Let's search 8 crystals that contain cadmium for one whose band gap comes to 1.01 eV, within 0.01 eV, calculating one candidate at a time with PBEsol in GPAW with local orbitals. One thing to keep in mind is that the structures were relaxed beforehand with a different method, HSE06.

What we have to start with is the mean atomic mass of each one:

```
candidate	mean atomic mass (u)
CdAg2I4 (I-42m)	119
BeCdSi2As4 (I-4)	60
CdCu2I4 (I-42m)	107
CdCuAgI4 (I-4)	113
CdAg2SiSe2S2 (C2)	72
Mg2Cd3Te3Se2 (Cm)	93
Cd2Cu3AgI8 (C2)	110
Cd2CuAg3I8 (C2)	116
```

Here is what guides the choice: among crystals that contain cadmium, a higher mean atomic mass mostly goes with a larger band gap, going by earlier results.

We start with CdAg2I4, whose band gap comes out as 1.71 eV. The result exceeds the target, and the search turns to a lower mean atomic mass. The choice is CdAg2SiSe2S2, at 72 u, which yields 0.53 eV. From a straight line through the last two results, we'd want a mean atomic mass around 91 u. That points to Mg2Cd3Te3Se2 (93 u), with a result of 0.94 eV. This undershoots. The search turns to Cd2Cu3AgI8, whose mean atomic mass is higher at 110 u. The result is 1.01 eV. This is the crystal that meets 1.01 eV, and we stop.